# Searching among crystals of space group P-3m1 for a given phonon-limited resistivity at 300 K

The goal is a crystal with a phonon-limited resistivity at 300 K of 10.2 μΩ cm, within 0.7 μΩ cm, from among 15 crystals of space group P-3m1. Each candidate is computed separately using PBEsol in the unnamed plane-wave code.

Values of the Drude plasma energy from earlier calculations are given below for all candidates.

| candidate | Drude plasma energy (eV) |
|---|---|
| AgAuPd2Sn2 | 5.98 |
| Ga3Ni2 | 5.51 |
| ZrTi2C3 | 3.48 |
| InAuPd2 | 5.94 |
| WMo2 | 8.16 |
| Ga3Pt2 | 5.18 |
| Al3Pt2 | 5.43 |
| Hf2PC | 3.67 |
| HfNb2C3 | 5.42 |
| LaAl2Ge2 | 4.40 |
| NbAl2Ru3 | 3.72 |
| In3Pt2 | 5.23 |
| RhRu | 7.53 |
| PdPtSn2 | 7.15 |
| ZrHf2C2N | 5.28 |

For crystals of space group P-3m1, earlier results indicate that the phonon-limited resistivity at 300 K is mostly lower where the Drude plasma energy is higher. This serves as a guide. For the first candidate, ZrTi2C3, the calculated phonon-limited resistivity at 300 K is 14.9 μΩ cm. This is too high, so a crystal with a higher Drude plasma energy is next: NbAl2Ru3, with 3.72 eV. It gives 17.4 μΩ cm. NbAl2Ru3 does not follow the expected trend, since its result lies further from the target. The Drude plasma energy is not the only influence. The search is continued. To bring the value down, a candidate with a higher Drude plasma energy is taken: LaAl2Ge2, at 4.40 eV. The result is 21.7 μΩ cm. Contrary to the expected tendency, LaAl2Ge2 lies further from the target than before. The Drude plasma energy alone does not decide the outcome, and the search goes on. A value above the target calls for a higher Drude plasma energy. The choice is In3Pt2, whose Drude plasma energy is 5.23 eV, and its result is 9.8 μΩ cm. This crystal is the one sought, and the search ends.